The target is an electronic permittivity of 6.5 ± 0.1 for MgSe (NiAs type). The share of Se replaced by S is varied and each setting is evaluated with LDA in VASP 6.6.1. Geometries were taken from a preceding r2SCAN relaxation. Calculations are available only at the following settings: 0, 16.7, 66.7, 83.3 and 100 %.

Starting at 83.3 %, the calculation returns 5.7. Too low. To determine the trend, a second run is made at 100 %, yielding 5.6. The result moved further from the target, so the setting is reversed to 66.7 %, yielding 5.9. From a straight line through the last two runs, the target lies at about 0 %. The run at 0 %, the closest available setting, gives 6.8. A linear fit to the two most recent results places the target near 22 %. At 16.7 %, the nearest setting available, the result is 6.6. The target of 6.5 is thus reached within tolerance after five runs.